## Which pressure gives Zr2HfTiO8 (Pmm2) the wanted volume per atom

The goal is to find the pressure at which the volume per atom of Zr2HfTiO8 (Pmm2) comes to 10.14 Å³, give or take 0.02 Å³. The tool for this is PBEsol, run in Quantum ESPRESSO. The calculations could be run only at 0, 3, 6 and 12 GPa.

The first run, at 3 GPa, gives 10.25 Å³. The value stands too high at this point. Because pressure lowers the volume per atom, the right move is clear. The search goes to 6 GPa. There it finds 10.14 Å³. That counts as a match for 10.14 Å³. The search stops after two runs.